## Which of the crystals that contain lutetium has the wanted minimum direct gap

Here is how I searched 14 crystals that contain lutetium for a minimum direct gap of 4.7 eV, within 0.1 eV. The runs used SCAN in VASP 6.6.1, one candidate at a time.

The table lists the formation energy of every candidate. These values come from earlier calculations.

| candidate | structure | formation energy (eV/atom) |
|---|---|---|
| LuAuSn | half-Heusler | −1.0649 |
| LuYAl2O6 | P-3m1 | −3.6212 |
| LaLuO3 | R-3c | −3.8254 |
| LuSc2AlO6 | P-6m2 | −3.6223 |
| LuGaO3 | R3m | −2.5360 |
| LuYO3 | R-3c | −3.7544 |
| LuSbO4 | P2_12_12 | −2.5775 |
| KLuZr2O6 | Pmm2 | −3.4472 |
| LaLuMgO4 | I4mm | −3.4402 |
| LaLuTa2O8 | P2 | −3.5436 |
| LuTa2AlO8 | P2 | −3.3457 |
| RbLuAsI | R3m | −1.3557 |
| CsLuCdSe3 | Cmcm | −1.4975 |
| LuYTa2O8 | P2 | −3.5844 |

The choice follows a trend seen for crystals that contain lutetium: where the formation energy is higher, the minimum direct gap is mostly smaller. The first run was for LuYTa2O8. It gave a minimum direct gap of 4.9 eV. The result was above the target. So I went to a higher formation energy and chose KLuZr2O6 (−3.4472 eV/atom). That gave 4.4 eV. The value was too low, so the next candidate needed a lower formation energy. LaLuTa2O8 has −3.5436 eV/atom. Its result was 4.7 eV. This one fits, so I stopped here.